The biaxial strain in the (010) plane at which the volume per atom of InCuAg4Sn2 (Pm) attains 19.535 Å³, within 0.030 Å³, was located by means of PBEsol calculations in CP2K. Runs are available at -3, -2, -1 and 0 % and at no other settings.

The first run was performed at −3 % and gave 19.152 Å³. The value obtained so far was too low. Since stretching a crystal usually gives it more volume, the next run used −2 %, which gave 19.274 Å³. A straight line through the last two points reaches the target at about +0.1 %. The nearest available setting is 0 %, which gave 19.598 Å³. With the target bracketed by the runs at −2 % and 0 %, the next point was taken at −1 %, giving 19.436 Å³. No setting met the tolerance. The target of 19.535 Å³ lies between the results for −1 % and 0 %, which are neighbouring settings, but neither result is close enough. The nearer of the two is 0 %, with 19.598 Å³, and linear interpolation between them places the target at about −0.4 %.